# Screening crystals of space group Imm2 for a target minimum optical phonon frequency

Which of 15 crystals of space group Imm2 reaches a minimum optical phonon frequency of 102 cm⁻¹ within 5 cm⁻¹? We answer this by calculating each candidate in turn with PBE in GPAW.

The following table collects the volume per atom of the candidates, taken from earlier calculations.

| candidate | volume per atom (Å³) |
|---|---|
| MgCd2Se2S | 27.3 |
| Ta2AsP | 16.8 |
| In2Se3 | 31.0 |
| TaNbP2 | 16.0 |
| GaB2As3 | 16.8 |
| TaNbBi2 | 23.2 |
| GaIn2As3 | 27.5 |
| Ga2InSb3 | 31.9 |
| TaNbSb2 | 21.3 |
| Al3As2P | 22.7 |
| Si2PbC3 | 12.7 |
| BaSrBi | 43.3 |
| Al3SbAs2 | 25.6 |
| BeCd2Se2S | 23.6 |
| NaCdAu2Ge2 | 20.9 |

Earlier results for crystals of space group Imm2 show that those with a larger volume per atom mostly have a lower minimum optical phonon frequency. This guides the choice of candidates.

TaNbP2 comes first and gives 157 cm⁻¹. Too high. The next candidate, Al3SbAs2, has a larger volume per atom (25.6 Å³) and yields 75 cm⁻¹. A linear estimate from the last two results suggests a volume per atom of about 22.4 Å³. Among those left, Al3As2P is nearest, at 22.7 Å³. Its result is 96 cm⁻¹. From a linear estimate, the target lies at a volume per atom of about 21.9 Å³. Among the candidates left, TaNbSb2 is closest with 21.3 Å³, giving 101 cm⁻¹. It is the crystal the search is after, so no further candidate is checked.